We look for a crystal among 12 cadmium-doped crystals whose change in volume per atom is 1.3 %, to within 0.2 %. Each candidate is calculated in turn with PBEsol, using Quantum ESPRESSO 7.5. The table below gives the distance to the site's neighbours of the candidates, as obtained in earlier calculations.

| candidate | crystal structure | defect | mean distance to neighbours (Å) |
|---|---|---|---|
| CuCSN | P6_3mc | Cd-doped, cell of 32 atoms | 2.2200 |
| LiH2N | I-4 | Cd-doped, cell of 32 atoms | 2.2967 |
| Ag | P6_3/mmc | Cd-doped, cell of 36 atoms | 2.8845 |
| Al2PN | P3m1 | Cd-doped, −2% biaxial strain in the (0001) plane, cell of 36 atoms | 2.1820 |
| LaMgNi4 | F-43m | Cd-doped, cell of 24 atoms | 2.9589 |
| LaScAl4 | Pmma | Cd-doped, cell of 24 atoms | 2.7606 |
| AlGaAsP | R3m | Cd-doped, cell of 28 atoms | 2.5533 |
| AlGaInAs3 | P3m1 | Cd-doped, cell of 24 atoms | 2.6012 |
| In2O3 | Ia-3 | Cd-doped, cell of 40 atoms | 2.2538 |
| Cu3AsS4 | P-43m | Cd-doped, cell of 32 atoms | 2.4953 |
| LaIn5Rh | P4/mmm | Cd-doped, cell of 28 atoms | 3.2700 |
| In4As3P | P-4m2 | Cd-doped, cell of 32 atoms | 2.5844 |

The choice of candidates is guided by earlier results for cadmium-doped crystals, in which a larger distance to the site's neighbours mostly came with a smaller change in volume per atom. Starting with Cd-doped LaMgNi4, we obtain a change in volume per atom of 0.5 %. The result lies below the target. We therefore move to a smaller distance to the site's neighbours and calculate Cd-doped Ag (2.8845 Å), which yields 0.4 %. Against expectation, the result for Cd-doped Ag is further off. The distance to the site's neighbours is only a rough guide, and the search proceeds. Since the value is too low, the next candidate is Cd-doped LaScAl4, with a smaller distance to the site's neighbours of 2.7606 Å. Its result is 1.0 %. A straight line through the last two results places the target at a distance to the site's neighbours of about 2.6987 Å. The closest remaining candidate is Cd-doped AlGaInAs3 (2.6012 Å), which gives 1.2 %. The search is complete after four runs, with this crystal as the result.